# Worked example: choosing from crystals that contain barium by effective electron mass

Among 8 crystals that contain barium, which one has an effective electron mass equal to 0.62 mₑ, to within 0.01 mₑ? We answer this by calculating the effective electron mass of candidates in turn, using TPSS in Quantum ESPRESSO. All geometries were taken from earlier relaxations with r2SCAN. The following table lists the band gap of the candidates, as found in earlier calculations.

```
candidate	band gap (eV)
Ba2CaB2O6 (R-3m)	4.602
BaMoS4 (I4_1/a)	1.218
Ba2ZnB2O6 (R-3m)	4.033
Ba2ZrTiO6 (Fm-3m)	2.577
Ba2ZrTiO6 (P4/mmm)	2.478
Ba2MgB2O6 (R-3m)	5.096
Ba3BPO7 (P6_3mc)	3.997
BaO (rock salt)	2.148
```

In earlier results for crystals that contain barium, those with a larger band gap have mostly had a smaller effective electron mass, so we choose candidates with this in mind.

1. Take Ba2MgB2O6 first. Its calculated effective electron mass is 0.49 mₑ.
2. Too low, so a smaller band gap is wanted. We take Ba2CaB2O6 (4.602 eV), which yields 0.50 mₑ.
3. That is too low, so we turn to a crystal with a smaller band gap: Ba3BPO7, whose band gap is 3.997 eV. It gives 0.60 mₑ.
4. Since the value is too low, we choose Ba2ZrTiO6 (Fm-3m), with a smaller band gap of 2.577 eV, and obtain 0.62 mₑ.

This is the crystal that meets the target of 0.62 mₑ, and we stop after four runs.